Goal: a density of 7.788 g/cm³ for SnPbTeSe (P4/mmm), within 0.020 g/cm³, set by biaxial strain in the (001) plane. All runs are PBEsol calculations in Quantum ESPRESSO 7.5. Only the following settings are available for runs: -3, -2, -1 and 0 %.

Run 1 is at 0 %: 7.354 g/cm³. Stretching a crystal usually lowers its density. As the value is too low, -1 % is the next setting to try. It gives 7.497 g/cm³. From a straight line through the last two points, the target lies near -3.0 %. At -3 %, the nearest setting, the result is 7.795 g/cm³. With this result inside the tolerance, the search ends. It took three runs.